The mean nearest-neighbour distance of NbWAsP3 (Cm) should come to 2.4239 Å, within 0.0020 Å. The biaxial strain in the (001) plane that achieves this is sought with PBEsol in VASP. The available settings are -1.2, 0, +1.2 and +2.4 %, and nothing in between can be run.

The first run, at +1.2 %, gives 2.4531 Å.
Because stretching a crystal usually moves its atoms apart, a value that is too high calls for a move toward 0 %. There the result is 2.4385 Å.
The last two results, joined by a straight line, point to about -1.2 %. At -1.2 %, the closest setting, the value is 2.4239 Å.
Here the search ends, since the result is within the tolerance.